## Which of the point defects in crystals that contain lead reaches a given defect formation energy

Among 8 point defects in crystals that contain lead, we look for one with a defect formation energy of 5.208 eV within 0.200 eV, calculating the defect formation energy with PBE in SIESTA for one candidate at a time.

The following table shows the maximum shift of a host atom of each candidate, taken from earlier calculations.

| candidate | crystal structure | defect | max. shift of a host atom (Å) |
|---|---|---|---|
| SiGe2Pb3 | P3m1 | Pb vacancy (next to 4 Ge), cell of 23 atoms | 3.2 |
| CaPbF4 | R-3m | F vacancy (next to 1 Ca, 6 F and 3 Pb), −1% biaxial strain in the (0001) plane, cell of 23 atoms | 0.3 |
| PbSb2O6 | P-31m | Sb vacancy, cell of 26 atoms | 0.2 |
| PbIF | – | I vacancy, sheet, cell of 23 atoms | 0.1 |
| Si3PbO8 | C2 | F interstitial, cell of 25 atoms | 0.8 |
| YAuPb | half-Heusler | Au-on-Y antisite, cell of 24 atoms | 0.0 |
| PbS | rock salt | O interstitial, cell of 33 atoms | 0.5 |
| CdPb5TeS5 | Cm | Pb vacancy (site 5 of 5), cell of 23 atoms | 0.8 |

For point defects in crystals that contain lead, earlier results link a larger maximum shift of a host atom to a mostly lower defect formation energy, and the search relies on this link.

1. The search starts at the Sb vacancy in PbSb2O6, whose defect formation energy is 10.896 eV.
2. The value exceeds the target, so we move to the F interstitial in Si3PbO8, whose maximum shift of a host atom of 0.8 Å is larger. It gives 0.012 eV.
3. A straight line through the last two results puts the target at a maximum shift of a host atom of about 0.5 Å. Of the remaining candidates, the O interstitial in PbS comes closest, with 0.5 Å, and gives −0.209 eV.
4. The result for the O interstitial in PbS moves away from the target, against the rule of thumb, so the maximum shift of a host atom does not decide the matter on its own. Since the result is too low, the next candidate has a smaller maximum shift of a host atom. We choose the F vacancy in CaPbF4 (0.3 Å) and obtain 5.312 eV.

This crystal meets the target of 5.208 eV, and the search stops.